# Selection of crystals that contain oxygen by minimum direct gap

Which of 9 crystals that contain oxygen has a minimum direct gap of 2.209 eV, to within 0.100 eV? To answer this, the minimum direct gap is calculated for individual candidates in turn, using PBE+D3(BJ) in SIESTA. The table below lists the formation energy of each candidate, as known from earlier calculations.

```
candidate  structure  formation energy (eV/atom)
RbAlO2        Pna2_1                       −2.63
CdSnO3          Pnma                       −1.56
Mg2GeSnO6         R3                       −2.14
Zn3CdO4        P-43m                       −1.44
Hg6Si2O7        C2/m                       −1.28
Ba2LaSbO6       C2/m                       −2.69
CaZn3O4        P-43m                       −1.93
ZnSn3O4         Pmm2                       −1.24
Mg2GeH2O5       Imm2                       −1.87
```

The selection relies on a trend seen in earlier results for crystals that contain oxygen: those with a higher formation energy mostly have a smaller minimum direct gap. The first candidate is CaZn3O4, whose minimum direct gap comes out as 1.636 eV. The result lies below the target, so Mg2GeSnO6 is taken next because of its lower formation energy of −2.14 eV/atom. It gives 2.263 eV. The crystal sought has thus been found after two runs.